In this example we want to find the strain along [100] under uniaxial stress at which the mean nearest-neighbour distance of Ba2HfTiO6 (Pmm2) comes to 2.123 Å, within 0.001 Å. We answer this with calculations using PET-OMAD-S in UPET. Only -2, -1, 0, +1 and +2 % are available as settings for the runs, and any answer must be chosen from among them.

A first run at 0 % gives us 2.132 Å. With a value that is too high, we can use what physics tells us to pick the next setting. In this case stretching a crystal usually moves its atoms apart, which points toward -2 %, and that setting gives 2.123 Å. The result lies within the tolerance, which means the search is finished. Reaching 2.123 Å took two runs.